# Finding the biaxial strain in its plane that gives NbTe2 (single layer) a target work function

At which biaxial strain in its plane does the work function of NbTe2 (single layer) reach 5.008 eV, within 0.007 eV? We answer this with PBEsol+SOC calculations in VASP. Relaxation of the structures was done earlier with PBE, not with the method used here. Runs are possible only at -1.2, 0, +1.2 and +2.4 %.

First run: 0 %, giving 5.046 eV. Too high. A second run at +1.2 % is needed to see the trend. It gives 5.093 eV.

A straight line through the last two runs reaches the target at about -1.0 %. The nearest available setting is -1.2 %. It gives 5.007 eV. The result meets the target of 5.008 eV within the tolerance. The search ends after three runs.